Among 13 crystals of space group P4/mmm that contain molybdenum, a crystal with a density of states near the Fermi level of 0.820 states/eV per atom, within 0.020 states/eV per atom, is sought. The candidates are calculated individually with r2SCAN in VASP 6.6.1. The crystal structures had been relaxed beforehand with PBEsol. The mean atomic mass of each candidate is already known and is listed below.

| candidate | mean atomic mass (u) |
|---|---|
| Ni3PtMo4 | 94.37 |
| TaIr2Mo | 165.34 |
| ZrMoN2 | 53.80 |
| ReMoO6 | 47.27 |
| Ba2TiMoO6 | 51.45 |
| TiAl5WMo | 57.82 |
| Ca2TiMoO6 | 32.00 |
| NiMoSi2 | 52.70 |
| Sr2TiMoO6 | 41.51 |
| TaMoC2 | 75.23 |
| TiAl4Ag2Mo | 58.44 |
| TiMoN2 | 42.96 |
| TiNbAl5Mo | 46.45 |

For crystals of space group P4/mmm that contain molybdenum, previous results indicate that the density of states near the Fermi level is mostly higher where the mean atomic mass is higher. The choice of candidates is guided accordingly.

TiNbAl5Mo is calculated first. Its density of states near the Fermi level is 0.509 states/eV per atom. The last value being too low, Ni3PtMo4 follows, with a higher mean atomic mass of 94.37 u. It returns 0.812 states/eV per atom. With this result inside the tolerance, the crystal is identified and the search stops.